**Finding the right biaxial strain in the (111) plane for a chosen band gap in LiCl (rock salt)**

For LiCl (rock salt), the aim is a band gap of 6.135 eV, within 0.030 eV. The question is what biaxial strain in the (111) plane gets there, and PBEsol calculations in VASP 6.6.1 answer it. Runs are possible at 0, +1, +2 and +3 %, and at no other settings.

Starting at +3 %, the calculation gives 5.934 eV. With the first run at a limit of the range and its value too low, the remaining candidates all lie on one side. Trying +1 % next gives 6.222 eV. Drawing a straight line through the last two results points to roughly +1.6 %. The closest setting on offer, +2 %, yields 6.075 eV. Neither +1 % nor +2 % lands within the tolerance, although these neighbouring settings give results on either side of 6.135 eV. The nearer one is +2 %, with 6.075 eV. Interpolating in a straight line, the target would be reached at about +1.6 %.